The task is to find the biaxial strain in the (0001) plane at which Ge5Sn3 (P3m1) has a volume per atom of 27.116 Å³, to within 0.040 Å³. The calculations use PBEsol in GPAW 26.7.0. The choice of settings is limited to -1, -0.5, 0, +0.5 and +1 %.

Starting at +0.5 % gives 27.293 Å³. So far the result is too high. We know that stretching a crystal usually gives it more volume. This points to -0.5 % as the next setting, which gives 26.876 Å³. A straight line through the last two runs reaches the target at about +0.08 %. The nearest available setting is 0 %, which gives 27.095 Å³. The value is close enough to the target, so the search ends after three runs.